Using LDA in GPAW 26.7.0, we look for a crystal with a band gap of 1.1 eV, within 0.1 eV, among 12 crystals of space group Pmn2_1. The candidates are calculated one by one. The crystal structures had been relaxed with rev-vdW-DF2 before these calculations. Before starting, here is the mean atomic mass of every candidate:

```json
[
  {"candidate": "SnPbTeS", "mean atomic mass (u)": 121.4},
  {"candidate": "CdSnTeS", "mean atomic mass (u)": 97.7},
  {"candidate": "PbO", "mean atomic mass (u)": 111.6},
  {"candidate": "SrSiS2F2", "mean atomic mass (u)": 36.3},
  {"candidate": "WMoO6", "mean atomic mass (u)": 47.0},
  {"candidate": "SiSnS2F2", "mean atomic mass (u)": 41.5},
  {"candidate": "MgSnF4", "mean atomic mass (u)": 36.5},
  {"candidate": "Ge2TeS", "mean atomic mass (u)": 76.2},
  {"candidate": "PbSnS2", "mean atomic mass (u)": 97.5},
  {"candidate": "Mo2TeS3", "mean atomic mass (u)": 69.3},
  {"candidate": "GePbPBr", "mean atomic mass (u)": 97.7},
  {"candidate": "WSnTe4", "mean atomic mass (u)": 135.5}
]
```

To choose the next candidate, we use a trend seen in earlier results for crystals of space group Pmn2_1: those with a higher mean atomic mass mostly have a smaller band gap.

We start with Mo2TeS3. Its band gap is 0.3 eV.

Since we are below the target, we move to a lower mean atomic mass and try SiSnS2F2, with a mean atomic mass of 41.5 u. This gives 1.1 eV.

This is within the tolerance, so this crystal is the one we were looking for.